At which pressure does the lattice parameter a of SrPd2As2 (I4/mmm) come to 4.393 Å, within 0.006 Å? We answer this with r2SCAN runs in VASP 6.6.1. The setup allows runs at 0, 2, 4 and 8 GPa and at no other settings.

At 4 GPa the calculation returns 4.330 Å. The value so far is too low. Since pressure usually shortens the lattice parameters, the next run moves to 2 GPa, which gives 4.361 Å.

We fit a straight line to the last two runs, which hits the target near -0.1 GPa. The run at 0 GPa, closest to that, gives 4.395 Å. With 4.395 Å at 0 GPa, the 4.393 Å target is met after three runs.